Search among crystals of space group P3m1 for a crystal with a given minimum optical phonon frequency

Among 13 crystals of space group P3m1, a crystal with a minimum optical phonon frequency of 105.9 cm⁻¹, within 4.0 cm⁻¹, was sought. Candidates were calculated one after another using WC in GPAW 26.7.0. The following values of mean nearest-neighbour distance, one per candidate, came from earlier calculations.

| candidate | mean nearest-neighbour distance (Å) |
|---|---|
| Ga3AsP2 | 2.39 |
| Al3AsP2 | 2.38 |
| ZnHgSe2 | 2.50 |
| HgZnTe2 | 2.68 |
| ZnBeS2 | 2.16 |
| Al3As2P | 2.41 |
| Al3P2N | 2.13 |
| AlGaSbP | 2.45 |
| BaGaGeH | 2.16 |
| MgSnN2 | 2.04 |
| LiAlS2 | 2.23 |
| ScInN2 | 2.11 |
| AlGaBiSb | 2.69 |

The choice was guided by earlier results for crystals of space group P3m1: in most of them, a larger mean nearest-neighbour distance came with a lower minimum optical phonon frequency.

The first candidate was MgSnN2, with a minimum optical phonon frequency of 126.2 cm⁻¹.

To bring the value down toward the target, BaGaGeH was taken next for its larger mean nearest-neighbour distance of 2.16 Å. The result was 103.8 cm⁻¹.

With a result within the tolerance around the target of 105.9 cm⁻¹, this crystal was taken as the match after two runs.